**Picking one of the crystals that contain mercury by its shear modulus**

We look for a shear modulus of 23.38 GPa, within 0.70 GPa, among 14 crystals that contain mercury. Each candidate is calculated in turn with SevenNet-0 in SevenNet 0.13.0.

Earlier calculations give the following values of formation energy for the candidates.

```
candidate          structure  formation energy (eV/atom)
Cd10Hg2Te10SeS            P1                     -0.4501
ErHgSn          half-Heusler                     -0.4306
CuAgHgSnSe4             Ama2                     -0.2377
Zn6Hg2SeS7              P3m1                     -0.6026
Zn2Hg2Te3Se             Pmm2                     -0.3527
NaCuHg                 P-6m2                      0.0563
MgHgO2                Pmn2_1                     -1.4126
Hg6TeSe5                P3m1                     -0.2016
Mg3HgS4                 P3m1                     -1.0795
Ag2HgGeSe4             I-42m                     -0.2232
CuAgHgSnSe4             Aem2                     -0.2284
Au2HgSiTe3S               Cm                     -0.1702
ZnCd3HgTe4Se            C222                     -0.4479
ZnHg2Te2S               Imm2                     -0.2841
```

In previous results for crystals that contain mercury, the shear modulus is mostly lower when the formation energy is higher. That trend guides which candidate to try.

We start with Cd10Hg2Te10SeS. Its shear modulus comes out as 9.77 GPa. The value falls short, so the next choice is MgHgO2, with a lower formation energy of -1.4126 eV/atom. It comes out at 23.78 GPa. This crystal is the one that was looked for, so the search stops here.